Among 8 crystals with the rock-salt structure, a crystal with a longitudinal speed of sound of 4.36 km/s, within 0.10 km/s, was sought. Candidates were calculated one after another using MACE-MPA-0 in MACE 0.3.16.

Earlier calculations had already given mean nearest-neighbour distance for every candidate. These values are listed below.

```
candidate,mean nearest-neighbour distance (Å)
VN,2.035
PbTe,3.283
PbS,3.010
EuO,2.542
PbSe,3.115
InN,2.347
AsTe,2.957
PbO,2.637
```

In earlier results for crystals with the rock-salt structure, a lower longitudinal speed of sound was mostly found where the mean nearest-neighbour distance was larger. This trend guided the search. Starting with PbS, the result was 3.39 km/s. Since the last result fell short of the target, PbO was tried next, as its mean nearest-neighbour distance of 2.637 Å was smaller. It gave 3.68 km/s. To bring the value up toward the target, EuO was taken next for its smaller mean nearest-neighbour distance of 2.542 Å. The result was 4.61 km/s. The search ended without a match. Based on the results so far and the rule that guided the search, the wanted crystal was expected to have a mean nearest-neighbour distance between 2.542 Å and 2.637 Å, but none of the untried candidates fell in that range. The closest result was that of EuO, at 4.61 km/s.